### Selecting from crystals that contain aluminium by shear modulus

We search 11 crystals that contain aluminium for one with a shear modulus of 58 GPa (to within 3 GPa), calculating candidates one by one with SevenNet-l3i5 in SevenNet.

Earlier calculations provide the following mean nearest-neighbour distances for the candidates.

```
candidate    structure  mean nearest-neighbour distance (Å)
Y3Al4GaO12          R3                                 1.95
Al5GaN6           P31m                                 1.91
Al3GaTe3Se        Immm                                 2.78
Sr4Li4Al3Sn       P3m1                                 3.11
NbAlRu2         P4/mmm                                 2.66
TaAl2Cu         P4/mmm                                 2.74
AlGa3PN3            Pm                                 1.99
AlGa4InN6           Cm                                 1.95
Al3GaPb2O8          P1                                 1.86
Ba2AlSbO6       P4/mmm                                 2.16
Al2Ga3As2P3       Imm2                                 2.40
```

In earlier results for crystals that contain aluminium, candidates with a larger mean nearest-neighbour distance were mostly those with a lower shear modulus. This informs which one we try next. The first result, for Al3GaTe3Se, is 30 GPa. Since the value falls short, we try Al2Ga3As2P3, whose mean nearest-neighbour distance is smaller at 2.40 Å. It gives 36 GPa. The result is below the target. Next is AlGa3PN3, with a smaller mean nearest-neighbour distance of 1.99 Å, giving 57 GPa. That matches the target of 58 GPa, so this is the crystal sought.